My goal was to find, among 11 crystals that contain sulfur, one whose band gap comes to 1.4 eV within 0.1 eV. I ran HSE06 calculations in VASP for one candidate at a time. I should mention that the geometries were relaxed beforehand with r2SCAN. For guidance I used the known mean atomic mass of each candidate, given in this table.

```
candidate,structure,mean atomic mass (u)
MnCdS2,Cm,57.87
HfPdTe2S2,P2/m,100.70
BaWS4,I4_1/a,74.90
Sn2Pb3Se3S2,Cm,116.01
AlGa2Ag3S6,P31c,56.87
MgZnSeS,Cc,50.18
Ca3SeS2,P-3m1,43.89
Cd3HgS4,Pm-3m,83.26
CuAg2AsS4,I-4,60.31
AlCuS2,P1,38.66
Li4SiGeS6,P1,26.74
```

From what we already know about crystals that contain sulfur, a smaller band gap usually comes with a higher mean atomic mass. That guided the next pick. The first candidate was Cd3HgS4. Its band gap is 0.0 eV. As the last result was too low, the search moved to a lower mean atomic mass and took AlGa2Ag3S6 (56.87 u), giving 2.1 eV. A straight line through the last two results puts the target at a mean atomic mass of about 65.67 u. Of the crystals left, CuAg2AsS4 comes nearest (60.31 u), and it gave 1.4 eV. So this one fits, and I did not need to look further.